Of 10 crystals of space group Cmc2_1, we looked for one with a band gap of 1.399 eV to within 0.200 eV, calculating the band gap with r2SCAN in the unnamed code for one candidate at a time. Each candidate's formation energy, taken from earlier calculations, is given in the table.

| candidate | formation energy (eV/atom) |
|---|---|
| YTaO4 | -3.480 |
| LaTaSe4 | -1.312 |
| LaTaO4 | -3.517 |
| LuTaO4 | -3.421 |
| Cu2GeSe2S | -0.317 |
| ScTaO4 | -3.340 |
| TaAlO4 | -2.950 |
| VMo2N3 | -0.741 |
| LaTaTe4 | -0.782 |
| RuMo2N3 | -0.195 |

In earlier results for crystals of space group Cmc2_1, the band gap was mostly smaller when the formation energy was higher. The candidates were chosen with this in mind.

1. We started with YTaO4, which gave 4.118 eV.
2. Too high: the next choice was LaTaSe4, whose formation energy was higher at -1.312 eV/atom. The result was 0.296 eV.
3. This was too low, so the next candidate had a lower formation energy: TaAlO4, at -2.950 eV/atom. It gave 3.846 eV.

The search ended without a match. Going by the results so far and the rule that guided the search, the wanted crystal should have had a formation energy between -2.950 eV/atom and -1.312 eV/atom, but none of the untried candidates fell in that range. The closest result was that of LaTaSe4, at 0.296 eV.